## Screening crystals that contain indium for a wanted minimum direct gap

The question is which of 13 crystals that contain indium reaches a minimum direct gap of 0.8 eV, to within 0.1 eV. Each candidate is calculated in turn using SCAN in VASP. All structures used here had first been relaxed with PBE.

For every candidate, the mean atomic mass is known beforehand, as shown below.

```
candidate,structure,mean atomic mass (u)
Sc2InN3,P-3m1,41.1
ScInN2,P4/mmm,46.9
Al2GaInN4,P-42m,36.8
Sc2GaInN4,Pmm2,41.3
ScAl2InN4,P-42m,33.7
AlInO3,I4/mcm,38.0
GaIn3N4,P6_3mc,58.8
AlInAsP,Pmm2,61.9
Ga7InAs3P5,Cm,61.4
ScIn3N4,Pm-3m,55.7
Al2GaInN4,Cm,36.8
Zn3GaInO6,R3m,43.3
Al3InO6,Cm,29.2
```

The next candidate was chosen using a trend from earlier results for crystals that contain indium: a higher mean atomic mass mostly goes with a smaller minimum direct gap. The first candidate is Al2GaInN4 (P-42m), and its minimum direct gap comes out as 2.2 eV. The value lies above the target. The next candidate, ScIn3N4, has a higher mean atomic mass of 55.7 u and gives 0.8 eV. The calculation for ScIn3N4 gives 0.8 eV, which meets the target of 0.8 eV. In total, two runs were needed.